### A wanted ionisation energy within a set of films that contain bromine

The task is to find, among 14 films that contain bromine, one whose ionisation energy is 6.207 eV to within 0.060 eV. Each candidate is calculated in turn with PBE in the unnamed plane-wave code.

The following table gives the mean nearest-neighbour distance for each candidate, as obtained in earlier calculations.

```
candidate	crystal structure	film	mean nearest-neighbour distance (Å)
Cs5Br2Cl3(110)	–	14 Å, Br at the surface	3.524
BiSb2I2Br(100)	P2_1	8.7 Å	2.844
CaBr2(001)	rutile	11.0 Å	2.838
CsKPtBr3Cl3(11-20)	R3m	11.2 Å	2.655
Cd3Br2F4(111)	–	10 Å, Br at the surface	2.457
Cs2BrCl(10-10)	R-3m	4.4 Å	3.289
Ca3Pb2Br10(001)	–	11 Å, Pb at the surface	2.875
CsAuBr3(100)	I4/mmm	15.9 Å	2.765
Sr2Ca3Br10(001)	–	11 Å, Sr at the surface	2.917
Cs4PBr(11-20)	R-3m	12.5 Å	3.462
Li3AgBrCl3(100)	I4mm	5.2 Å	2.434
KBrO3(11-20)	R3m	18.1 Å	1.910
LiBr(001)	rock salt	8.3 Å	2.683
Ca3Sn2Br10(001)	–	11 Å, Sn at the surface	2.842
```

For films that contain bromine, earlier results give a useful rule: the mean nearest-neighbour distance and the ionisation energy mostly move in opposite directions, so a larger mean nearest-neighbour distance points to a lower ionisation energy. We let this guide the search.

We begin with LiBr(001), which gives 6.605 eV. To bring the result down, we pick a crystal with a larger mean nearest-neighbour distance, namely CaBr2(001) at 2.838 Å. The calculation gives 6.380 eV. From the last two results, a straight line suggests a mean nearest-neighbour distance of roughly 2.957 Å. Among the candidates still open, Sr2Ca3Br10(001) is closest with 2.917 Å. It gives 6.009 eV. Since we are below the target, we move to a smaller mean nearest-neighbour distance. The candidate is BiSb2I2Br(100) (2.844 Å), and it gives 5.398 eV. This is a reminder that mean nearest-neighbour distance is only a guide. The result for BiSb2I2Br(100) went the wrong way, and the search goes on. To bring the result up, we pick a crystal with a smaller mean nearest-neighbour distance, namely Ca3Sn2Br10(001) at 2.842 Å. The calculation gives 6.210 eV. This crystal is the one we were looking for, since its result lies within the tolerance of the target.